### Locating a target band gap within crystals of space group Cm

From a set of 13 crystals of space group Cm, a crystal with a band gap of 0.4 eV, within 0.1 eV, is to be found by successive r2SCAN+rVV10 calculations with VASP 6.6.1. The crystal structures were not relaxed in these calculations but taken from a prior relaxation with PBEsol.

The following table gives the mean atomic mass of each candidate, which is known in advance.

```
candidate   mean atomic mass (u)
CaZn3O4                    37.53
B4PN3                      14.53
Ga5Sb4As                   91.06
Sc2AlInN4                  35.97
In4BSb3As2                 98.52
Ta3Si3C5                   62.47
Ga3InN4                    47.50
InAlN2                     42.45
Zn2CuO3                    40.38
ScGaB2N4                   24.04
Al2GaSb3                   81.49
Ge3TeSeS                   76.09
Ta2W3CN4                   98.15
```

Candidates are selected on the basis that, for crystals of space group Cm, earlier results mostly link a higher mean atomic mass with a smaller band gap.

The search begins with Ta2W3CN4, for which a band gap of 0.0 eV is calculated. As the result is too low, Al2GaSb3 is calculated next, its mean atomic mass of 81.49 u being lower. It yields 1.0 eV. Taking a straight line through the preceding two results, a mean atomic mass near 91.49 u is predicted. Among the remaining crystals, Ga5Sb4As (91.06 u) is nearest and yields 0.4 eV. A value of 0.4 eV is obtained for Ga5Sb4As, which meets the target of 0.4 eV, and the search is concluded after three runs.